In this protocol the pressure is varied until the lattice parameter c of NbBiO4 (I-4m2), calculated with SevenNet-l3i5 in SevenNet 0.13.0, matches 11.2515 Å within 0.0400 Å. Runs are available at 0, 5, 10, 15 and 20 GPa and at no other setting.

Starting at 0 GPa, we obtain 12.0292 Å. As the current result is too high and pressure usually shortens the lattice parameters, the search continues on the side this indicates, with 10 GPa. That run gives 11.6168 Å. From a straight line through the last two points, the target should lie at about 18.9 GPa. The closest setting that can be used is 20 GPa, which yields 11.2642 Å. That is close enough to the target, so the search stops at this point, having taken three runs.